**What thickness of a film with (10-10) faces gives ZnTe (wurtzite) the minimum direct gap we are after**

At what thickness of a film with (10-10) faces does the minimum direct gap of ZnTe (wurtzite) reach 2.2 eV, to within 0.1 eV? Calculations with PBEsol in Quantum ESPRESSO answer the question. The choice is limited, as the calculations can be carried out only at 3.7, 7.4, 11.1 and 14.8 Å.

We begin at 11.1 Å, which yields 1.7 eV. This is below the target, but one run alone cannot say in which direction to move. A second run at 7.4 Å gives 1.8 eV. We are heading the right way but have not gone far enough, so 3.7 Å comes next. It gives 2.2 eV. Close enough to the target of 2.2 eV, that result ends the search.